**Searching crystals of three elements for a target elastic constant C11**

This part of the data set looks for a crystal among 11 crystals of three elements whose elastic constant C11 is 199.47 GPa, to within 8.00 GPa. Candidates are calculated one after the other with PET-OMAD-S in UPET 0.3.1. The following table lists the candidates together with their volume per atom, which earlier calculations had already provided.

```json
[
  {"candidate": "MgSiGe", "structure": "R3m", "volume per atom (Å³)": 19.619},
  {"candidate": "K3Cu3P2", "structure": "R-3m", "volume per atom (Å³)": 22.424},
  {"candidate": "LaHfN2", "structure": "R-3m", "volume per atom (Å³)": 14.103},
  {"candidate": "Cd6As3P", "structure": "R-3m", "volume per atom (Å³)": 24.891},
  {"candidate": "ZrTa2N3", "structure": "P-3m1", "volume per atom (Å³)": 10.856},
  {"candidate": "Al2InSb3", "structure": "P3m1", "volume per atom (Å³)": 30.840},
  {"candidate": "Sr2RuH6", "structure": "Fm-3m", "volume per atom (Å³)": 11.804},
  {"candidate": "KYO2", "structure": "R-3m", "volume per atom (Å³)": 15.694},
  {"candidate": "TiNi2Sn", "structure": "Heusler", "volume per atom (Å³)": 13.760},
  {"candidate": "KRh2P2", "structure": "I4/mmm", "volume per atom (Å³)": 19.413},
  {"candidate": "NaLiS", "structure": "half-Heusler", "volume per atom (Å³)": 19.375}
]
```

Since earlier results for crystals of three elements show that those with a larger volume per atom mostly have a lower elastic constant C11, the volume per atom served as a guide in choosing the next candidate.

The first candidate is KRh2P2, which gives 147.54 GPa.

To bring the value up, the search turns to KYO2, which has a smaller volume per atom of 15.694 Å³. Its result is 197.45 GPa.

With this the search ended, since this crystal meets the target of 199.47 GPa, after two runs in total.